Finding the pressure that gives KNbSe3 (R3m) the wanted lattice parameter a

For KNbSe3 (R3m), we want the pressure at which its lattice parameter a equals 7.1010 Å within 0.0080 Å. Runs with r2SCAN in GPAW settle this. Only the settings 0, 1.5, 3 and 4.5 GPa were available for the calculations.

The search begins at 0 GPa, with a result of 7.2207 Å. The value so far is too high. Since pressure usually shortens the lattice parameters, the next setting should lie on the side that corrects this, so we try 1.5 GPa, which gives 7.1538 Å. From the last two runs, a linear estimate gives about 2.7 GPa. We take the nearest available setting, 3 GPa, and obtain 7.0985 Å. That is close enough to the target of 7.1010 Å, and the search stops after three runs.